Using UPET with PET-MAD-S 1.6, 10 crystals of space group Fm-3m that contain oxygen are screened one at a time for a volume per atom of 15.95 Å³, within 0.20 Å³. Known values of mean atomic mass for all candidates are given in the following table.

\begin{tabular}{lr}
\hline
candidate & mean atomic mass (u) \\
\hline
Sr2CaMoO6 & 41 \\
BaSrTi2O6 & 42 \\
MgZn7O8 & 38 \\
Sr2ZrTiO6 & 41 \\
Sr2VAlO6 & 35 \\
Ba2MgWO6 & 58 \\
Ba2TiSnO6 & 54 \\
Sr2ZnMoO6 & 43 \\
Ba2YTaO6 & 64 \\
Ba2TaBiO6 & 76 \\
\hline
\end{tabular}

As earlier results for crystals of space group Fm-3m that contain oxygen show, a higher mean atomic mass usually means a larger volume per atom. Candidates are chosen with this in mind.

Sr2VAlO6 was calculated first and gives 10.93 Å³. The value is below target. A higher mean atomic mass should help, so Ba2TaBiO6 (mean atomic mass 76 u) was run next and gives 15.89 Å³. This is the crystal the search was looking for, so it ends here.